## Tuning the strain normal to the plane of Ta2NbWMo2 (Cmm2) through the biaxial strain in the (100) plane

We look for the biaxial strain in the (100) plane that brings the strain normal to the plane of Ta2NbWMo2 (Cmm2) to 0.46 % (tolerance 0.09 %), calculating with r2SCAN in the unnamed code. Only a fixed set of settings can be run here: -1, -0.5, +0.5 and +1 %.

A first run at +0.5 % comes out at -0.43 %. So far the result is too low. We know that a crystal that is stretched in a plane usually gets thinner across it. That points to -1 %, which gives 0.95 %. Going by a straight line through the last two results, the target should be near -0.47 %. At -0.5 %, the nearest setting, we get 0.45 %. Good enough. The search is finished.